For MoN (WC type), the share of Mo replaced by Ta is sought at which the lattice parameter c equals 2.8430 Å within 0.0020 Å. All runs use PBEsol in VASP. Calculations are available only at the following settings: 0, 33.3, 66.7 and 100 %.

A first calculation at 100 % returns 2.8733 Å.

Too high a value at the very first setting, which lies at one end of the range, leaves settings on one side only. Of these, 66.7 % is tried next and gives 2.8443 Å. The search is complete after two runs, since the result lies within the tolerance.